The task is to find the pressure at which the lattice parameter a of ZnSnO2 (Pm) reaches 4.52 Å, within 0.02 Å. rev-vdW-DF2 calculations in VASP provide the answer. We can run calculations only at 0, 0.5, 1, 1.5 and 2 GPa.

A first calculation at 1 GPa returns 4.46 Å. The current result is too low, and pressure usually shortens the lattice parameters. The search therefore tries 0 GPa next and obtains 4.66 Å. The linear estimate from the last two runs puts the target near 0.70 GPa. We run the closest setting, 0.5 GPa, and get 4.55 Å. The search ends without a match. Settings 0.5 GPa and 1 GPa are neighbours and bracket the target of 4.52 Å, yet both results fall outside the tolerance. Setting 0.5 GPa comes closest with 4.55 Å. Linear interpolation between the two places the target at about 0.67 GPa.